A crystal with a minimum direct gap of 2.20 eV within 0.06 eV is sought among 11 crystals that contain tin. The calculations, performed one candidate at a time, employ G0W0@LDA in ABINIT 10.8.3. The crystal structures were relaxed beforehand with PBE+D3(BJ).

The candidates and their known mean atomic mass are listed as follows.

```
candidate	structure	mean atomic mass (u)
SnS2	P6_3mc	60.94
SnS2	I-42d	60.94
HfSnSe3S	P3m1	94.36
SnSeS	P3m1	76.58
HfSnS4	P3m1	70.91
Sn2Se3S	Pm	84.40
PtSnS4	P3m1	73.67
TiSnS4	P-3m1	49.14
ZrSnSeS3	P3m1	64.18
SnSe2	P6_3mc	92.22
ZrSnS4	P-3m1	56.36
```

Earlier results for crystals that contain tin show that those with a higher mean atomic mass mostly have a smaller minimum direct gap. This tendency guides the choice of candidates. For the first candidate, ZrSnS4, the calculation yields 2.40 eV. This result is too high, so a crystal with a higher mean atomic mass is chosen next: SnS2 (P6_3mc), with a mean atomic mass of 60.94 u. It gives 2.22 eV. This crystal is therefore the one sought, and the search ends after two runs.